A wanted band gap among crystals that contain antimony

Which of 12 crystals that contain antimony has a band gap of 0.5 eV, within 0.1 eV? The band gap is calculated with HSE06+D3(BJ) in the unnamed code, one candidate at a time. Structural relaxation was done first, with PBE, and the calculations here were run on the resulting structures. The mean atomic mass of each candidate is already known and is listed below.

| candidate | structure | mean atomic mass (u) |
|---|---|---|
| In7Sb3As3P | P1 | 101.8 |
| In2SbP | P3m1 | 95.6 |
| InAlSb2 | R3m | 96.3 |
| TaSbP4O10 | Pc | 36.7 |
| Li2TaSbO6 | R3 | 41.3 |
| Al4SbAs2P | R3m | 51.3 |
| Al7Sb3As3P | P1 | 57.8 |
| Na6BiSb | P-6m2 | 58.6 |
| AlIn4Sb3As2 | R3m | 100.1 |
| Al2Ga3SbAs4 | R3m | 68.5 |
| AlIn4Sb3N2 | R3m | 88.0 |
| AlIn4Sb3P2 | R3m | 91.3 |

Earlier results for crystals that contain antimony show that those with a higher mean atomic mass mostly have a smaller band gap. This guides the choice of the next candidate. The search begins with AlIn4Sb3As2, whose band gap is 0.0 eV. The value falls short, so the next choice is AlIn4Sb3P2, with a lower mean atomic mass of 91.3 u. It comes out at 0.0 eV. Since the value lies below the target, we take AlIn4Sb3N2, whose mean atomic mass is lower at 88.0 u. Its result is 0.0 eV. The result is too low. We move to a crystal with a lower mean atomic mass, Al2Ga3SbAs4 (68.5 u), which gives 0.6 eV. That is within tolerance: Al2Ga3SbAs4 gives 0.6 eV. The search is finished after four runs.